Sought: a crystal among 14 crystals of space group P2 that contain oxygen whose band gap is 2.327 eV, within 0.200 eV. The band gap is obtained with PBEsol in GPAW, for one candidate at a time. Values of the formation energy from earlier calculations are given below for all candidates.

```
candidate,formation energy (eV/atom)
Hf2TiSnO8,-2.948
Cd2WMoO8,-1.834
NbVIn2O8,-2.162
TaNbAl2O8,-2.923
NbIn2SbO8,-1.952
Hf2TiSi3O12,-2.953
ScNb2InO8,-2.746
Ag6BiSbO8,-0.513
MgHfTa2O8,-3.062
MgZnW2O8,-2.237
ZrHfTi2O8,-3.289
LuScTa2O8,-3.248
Hf2TiNbO8,-3.148
FeNiW2O8,-1.754
```

The choice was guided by earlier results for crystals of space group P2 that contain oxygen, in which the band gap is mostly smaller where the formation energy is higher.

The search begins with Hf2TiSi3O12, which gives 4.360 eV. The last value lies above the target. Moving to a higher formation energy, Cd2WMoO8 (-1.834 eV/atom) is calculated, and 2.437 eV is obtained. The target 2.327 eV is thereby met, so this crystal was taken as the one looked for.